### Finding the biaxial strain in the (0001) plane that gives Se (P3_221) a chosen mean nearest-neighbour distance

My aim was to find the biaxial strain in the (0001) plane for which the mean nearest-neighbour distance of Se (P3_221) comes to 2.4338 Å with an accuracy of 0.0006 Å. I did this with PBE+D3(BJ) in Quantum ESPRESSO. I could only run the calculations at 0, +0.8, +1.6 and +2.4 %.

At 0 %, where I began, the value came out as 2.4425 Å.

I began with the extreme setting, but the value it gave was too high. All remaining settings lay on one side of it. With +0.8 % I obtained 2.4381 Å.

The straight line through the two most recent points meets the target at about +1.58 %, so I chose +1.6 % as the nearest possible setting. This gave 2.4342 Å.

Since this lies within the tolerance, I took it as the final result and stopped.